The band gap of crystals that contain germanium compared with a target value

We look for a crystal with a band gap of 5.6 eV, allowing 0.2 eV, among 12 crystals that contain germanium. One candidate at a time is calculated with HSEsol in VASP. All structures were first relaxed with PBE. Only then were the listed properties calculated, with a different method.

The table below lists each candidate with its mean atomic mass, which is known in advance.

```
candidate                  mean atomic mass (u)
HfTiGe2O8 (I-4m2)                          41.6
SiGeO4 (C2)                                27.5
ZnGeP2 (I-42d)                             50.0
GeTe (rock salt)                          100.1
Mg4SiGe (P4/mmm)                           33.0
ZrTiGe2O6 (Fm-3m)                          38.0
Zr2GeO6 (C222)                             39.0
Si3Ge (P-4m2)                              39.2
Sc2TiGeO7 (Cmc2_1)                         29.3
Si2GeC3 (P6_3mc)                           27.5
Li2GeSe2S (Cc)                             46.1
HfGeO3 (cubic perovskite)                  59.8
```

Earlier data on crystals that contain germanium show a tendency that helps here. Those with a higher mean atomic mass mostly have a smaller band gap, and the next candidate is chosen accordingly.

The first candidate is HfTiGe2O8, with a band gap of 4.3 eV.

The result falls short, and the next choice is SiGeO4, whose mean atomic mass of 27.5 u is lower. It yields 5.6 eV.

With this result the search is complete, and this is the crystal that was looked for.